### The basal-plane Drude plasma energy of crystals that contain strontium: a targeted search

Which of 8 crystals that contain strontium has a basal-plane Drude plasma energy of 5.5 eV, within 0.1 eV? The candidates are calculated one by one with PBEsol in VASP 6.6.1. For each candidate, the Fermi velocity has been obtained in earlier calculations. These values are as follows.

| candidate | structure | mean Fermi velocity (×10⁵ m/s) |
|---|---|---|
| SrLiO2 | P4/mmm | 2.401 |
| SrCuO2 | P4/mmm | 6.728 |
| SrAlGe | P-6m2 | 5.996 |
| SrTaSe2 | P-6m2 | 3.459 |
| Sr2N | R-3m | 4.587 |
| SrAgO2 | P4/mmm | 8.241 |
| SrAlSi | P-6m2 | 5.801 |
| SrGeSn | P-6m2 | 7.211 |

Within crystals that contain strontium, earlier results show a higher basal-plane Drude plasma energy mostly accompanying a higher Fermi velocity, which guides the selection. A first calculation for SrCuO2 yields 5.0 eV. With the value too low, SrAgO2 is chosen next for its higher Fermi velocity of 8.241 ×10⁵ m/s. Its result is 5.5 eV. The search is complete, since this crystal meets the target, 5.5 eV.